The goal is a band gap of 1.285 eV for ZrHfSe2S2 (P3m1), with a tolerance of 0.020 eV. We vary the biaxial strain in the (0001) plane and calculate each case with r2SCANh in the unnamed code. A different method, PBE+D3(BJ), was used to relax the structures first. Not every setting can be computed. The runs are limited to -1.2, 0, +1.2 and +2.4 %.

At 0 %, the starting point, the value comes out as 1.227 eV.
Too low. Since one run gives no direction, the next run is at +1.2 %, and it yields 1.298 eV.
We are now within the tolerance, and the search is complete.
An interpolation between the runs puts the exact value of 1.285 eV at about +0.98 %.